# Finding the biaxial strain in the (010) plane that gives NaLaZr2O6 (Pmma) a target volume per atom

For NaLaZr2O6 (Pmma), we look for the biaxial strain in the (010) plane that gives a volume per atom of 13.701 Å³ within 0.030 Å³, using r2SCAN calculations in VASP 6.6.1. Runs are possible only at 0, +1.2, +2.4 and +3.6 %, and the search therefore stays within this set.

Starting at 0 %, we find 13.474 Å³. So far the value is too low. We know that stretching a crystal usually gives it more volume. The next run therefore uses +2.4 % and returns 13.925 Å³. A straight line through the last two runs reaches the target at about +1.2 %. The nearest available setting is +1.2 %, and it gives 13.694 Å³. The value falls within the tolerance. We stop the search.